This search looks for the biaxial strain in the (110) plane that gives CdGeP2 (I-42d) a minimum direct gap of 0.64 eV, within 0.01 eV. Each run is a calculation with LDA in Quantum ESPRESSO. The atomic positions and cells come from an earlier relaxation with HSE06. The calculations could be run only at -3, -2, -1 and 0 %.

The first run, at 0 %, gives 0.61 eV.

Starting at one end of the range gave a value below the target. The search can now only go in one direction. It continues with -1 %. The result there is 0.68 eV. The target of 0.64 eV sits between two neighbouring settings, -1 % and 0 %. Both results stay outside the tolerance. So the search ends without a hit. The closest result belongs to 0 %: 0.61 eV. A straight line between the two points meets the target at about -0.4 %.